We search 9 crystals of space group R3m for a formation energy of -2.17 eV/atom, allowing 0.07 eV/atom. One candidate at a time is calculated with MACE-MPA-0 in MACE 0.3.16. Before the search, the mean nearest-neighbour distance of each candidate is known from previous calculations, as listed below.

```json
[
  {"candidate": "Hf3TaNbMn", "mean nearest-neighbour distance (Å)": 2.5839},
  {"candidate": "In4Sb2PN", "mean nearest-neighbour distance (Å)": 2.5282},
  {"candidate": "CoNiRu2Si8", "mean nearest-neighbour distance (Å)": 2.3685},
  {"candidate": "Y2ScAlN4", "mean nearest-neighbour distance (Å)": 2.2794},
  {"candidate": "NiCu2Ag", "mean nearest-neighbour distance (Å)": 2.5607},
  {"candidate": "Ti3Nb2C2N3", "mean nearest-neighbour distance (Å)": 2.1618},
  {"candidate": "Nb2AlCo7Mo3", "mean nearest-neighbour distance (Å)": 2.4600},
  {"candidate": "Al4Bi3AsO12", "mean nearest-neighbour distance (Å)": 1.9218},
  {"candidate": "Li2CdSi2Sn", "mean nearest-neighbour distance (Å)": 2.6318}
]
```

Earlier results hold a useful trend for crystals of space group R3m. Their formation energies mostly rise with their mean nearest-neighbour distances, so a larger mean nearest-neighbour distance points to a higher formation energy, and this guides the choice.

1. The calculation for Nb2AlCo7Mo3, the first candidate, gives -0.10 eV/atom.
2. This is too high, so the next candidate has a smaller mean nearest-neighbour distance: Al4Bi3AsO12, at 1.9218 Å. It gives -2.20 eV/atom.

Its value matches the target of -2.17 eV/atom within the tolerance, so this is the crystal we were looking for.